For ScAl4InN6 (Cm), we searched for the biaxial strain in the (010) plane at which the mean nearest-neighbour distance equals 1.9225 Å to within 0.0010 Å, using PBEsol as implemented in GPAW 26.7.0. The setting can take only the values -1.5, -0.75, 0, +0.75 and +1.5 %, and no other values were available for the calculations.

The search begins at 0 %, with a result of 1.9333 Å. At this point the value is too high. It is known that stretching a crystal usually moves its atoms apart. Following this, we chose -1.5 %, which gives 1.9225 Å. At -1.5 %, the result of 1.9225 Å lies within the tolerance, and the search ends after two runs.